At which pressure does the lattice parameter b of Y2TaNbO8 (C222) reach 11.0508 Å, within 0.0100 Å? This is answered here by calculations with PBE in VASP. The data set covers the settings 0, 1.5, 3 and 6 GPa and no others.

The search starts at 0 GPa, and the value there is 11.1111 Å.
Because pressure usually shortens the lattice parameters, a result that is too high tells us which side to search on. The next run uses 1.5 GPa and gives 11.0538 Å.
This meets the target within the tolerance, and the search stops after two runs.